### Adjustment of biaxial strain in the (0001) plane to set the mean nearest-neighbour distance of Ti3O (P312)

Target: a mean nearest-neighbour distance of 2.094 Å for Ti3O (P312), to within 0.001 Å. Variable: biaxial strain in the (0001) plane. Calculations: PBEsol, Quantum ESPRESSO. Calculations are available only at -2, -1, 0, +1 and +2 %.

Starting at 0 %, the value obtained is 2.089 Å.

It is known that stretching a crystal usually moves its atoms apart. As the value so far is too low, the search continued with +1 %. The result was 2.094 Å.

This meets the target within the tolerance. No further runs were made.